Finding a crystal with a chosen density of states near the Fermi level among crystals of space group I4/mmm that contain nickel

We search 9 crystals of space group I4/mmm that contain nickel for a density of states near the Fermi level of 1.20 states/eV per atom, allowing 0.05 states/eV per atom either way. One candidate at a time, the density of states near the Fermi level is calculated with PBE in Quantum ESPRESSO 7.5. From earlier calculations, we already know the mean nearest-neighbour distance of each candidate. The table below lists these values.

```json
[
  {"candidate": "FeNi2", "mean nearest-neighbour distance (Å)": 2.504},
  {"candidate": "Ni5Pd3", "mean nearest-neighbour distance (Å)": 2.607},
  {"candidate": "YNi2B2C", "mean nearest-neighbour distance (Å)": 1.861},
  {"candidate": "YNi2Ge2", "mean nearest-neighbour distance (Å)": 2.515},
  {"candidate": "Al2CoNi2", "mean nearest-neighbour distance (Å)": 2.451},
  {"candidate": "BaNi2P2", "mean nearest-neighbour distance (Å)": 2.478},
  {"candidate": "Ni3Pt2", "mean nearest-neighbour distance (Å)": 2.533},
  {"candidate": "MnGaNi2", "mean nearest-neighbour distance (Å)": 2.543},
  {"candidate": "Ni2Si", "mean nearest-neighbour distance (Å)": 2.304}
]
```

Earlier results show that, for crystals of space group I4/mmm that contain nickel, the density of states near the Fermi level is mostly higher where the mean nearest-neighbour distance is larger. This is the rule we use to pick candidates.

We begin with Ni3Pt2, which gives 1.61 states/eV per atom. Too high. The next candidate should have a smaller mean nearest-neighbour distance, so we pick Ni2Si, with 2.304 Å, and get 0.45 states/eV per atom. Drawing a straight line through the last two results, we expect the target near a mean nearest-neighbour distance of 2.452 Å. The closest remaining candidate is Al2CoNi2, at 2.451 Å, which gives 0.52 states/eV per atom. The result is below the target. We therefore move to a larger mean nearest-neighbour distance and try YNi2Ge2 (2.515 Å), which gives 0.68 states/eV per atom. At this point the search has run out of candidates. Based on what we have computed and on the rule we followed, a crystal with a mean nearest-neighbour distance between 2.515 Å and 2.533 Å is what we need, yet no untried candidate has one. Of everything computed in four runs, Ni3Pt2 came closest with 1.61 states/eV per atom.